The question here is at which biaxial strain in its plane the minimum direct gap of ZrTiPtS6 (single layer) reaches 1.57 eV, within 0.01 eV. I answer it with calculations using r2SCAN in VASP 6.6.1. For reference, the settings that can be run are 0, +0.75, +1.5 and +3 %. Values in between cannot be computed directly.

First run: at 0 %, the value is 1.47 eV. The value from the first run, taken at an end of the range, was too low. The settings left to try all lie on the same side of it. Of these, +1.5 % is next, with a result of 1.52 eV.

Linearly, the last two runs point to about +3.00 %. The run at +3 %, as close as the settings allow, gives 1.57 eV. With this result inside the tolerance, the search is complete after three runs.

The runs described so far are listed below in the order in which they were done.

```
strain (%)  minimum direct gap (eV)
0                              1.47
1.5                            1.52
3                              1.57
```